The density of crystals of space group I4/mcm and the choice of a suitable crystal

Among 11 crystals of space group I4/mcm, one is sought whose density equals 2.646 g/cm³ within 0.300 g/cm³. The candidates are calculated one after the other with PBE in the unnamed code. The table below lists the mean atomic mass of each candidate, which is already known.

| candidate | mean atomic mass (u) |
|---|---|
| KSiSe3 | 60.82 |
| EuTe2 | 135.72 |
| HfO2 | 70.16 |
| Rb2Mg | 65.08 |
| Al2Cu | 39.17 |
| Be2S | 16.69 |
| Ta5AlB2 | 119.17 |
| Zr2C | 64.82 |
| CaZrSe3 | 73.64 |
| LiTiH3 | 11.57 |
| BAs | 42.87 |

Earlier results for crystals of space group I4/mcm show that those with a higher mean atomic mass mostly have a higher density. This guides the choice of candidates.

Starting with KSiSe3, the calculated density is 4.078 g/cm³. The result lies above the target. The next choice is therefore BAs, whose mean atomic mass of 42.87 u is lower. Its result is 5.147 g/cm³. The value for BAs departs from the target, contrary to expectation from the mean atomic mass. Other factors evidently play a part. The search proceeds. To lower the result, the search moves to a lower mean atomic mass: Be2S, with 16.69 u, gives 2.477 g/cm³. This crystal is therefore the one sought, and the search ends.